**Setting the biaxial strain in the (10-10) plane for a target maximum zone-centre phonon frequency without LO shift in Al3AsP2 (P3m1)**

Calculations with PBEsol in VASP are used to find the biaxial strain in the (10-10) plane at which the maximum zone-centre phonon frequency without LO shift of Al3AsP2 (P3m1) comes to 428 cm⁻¹, within 1 cm⁻¹. The available runs cover 0, +0.75, +1.5 and +2.25 % and nothing in between.

We start at 0 % and obtain 434 cm⁻¹.

An extreme setting was tried first, and the result was too high. The settings on the far side of it do not exist, so the search turns to +0.75 %. This run gives 428 cm⁻¹.

This lies close enough to the target to end the search.